Finding a crystal with the wanted band gap among crystals of three elements

Among 8 crystals of three elements, we look for a band gap of 4.27 eV, within 0.20 eV. One candidate at a time, r2SCAN calculations in the unnamed plane-wave code give the band gap.

Previous calculations supply the mean nearest-neighbour distance for all candidates. We list them here.

```
candidate,structure,mean nearest-neighbour distance (Å)
Si4GeC5,I-4,1.893
ZnGeO3,R-3,1.896
Zn2TeSe,Cm,2.504
Si3GeO8,Cmmm,1.775
Zn5CdO6,R32,1.988
MgTi2O5,Cmcm,1.886
HfW2Si6,C2/m,2.617
Ba2CuSe3,P-6,2.606
```

Earlier results for crystals of three elements suggest a rule of thumb. If the mean nearest-neighbour distance is larger, the band gap is mostly smaller, and this steers the search. The first candidate is Si4GeC5, and its band gap comes out as 1.81 eV. This is too low, so we move to a crystal with a smaller mean nearest-neighbour distance: Si3GeO8, with 1.775 Å. It gives 4.91 eV. From the last two points, a straight line gave about 1.799 Å for the mean nearest-neighbour distance at the target. MgTi2O5, with 1.886 Å, was nearest among those left and gave 3.26 eV. We close the search with three runs done and no hit. The wanted crystal should have a mean nearest-neighbour distance between 1.775 Å and 1.886 Å, according to the results and the search rule, but the list of untried candidates holds none in that range. The closest value belongs to Si3GeO8, at 4.91 eV.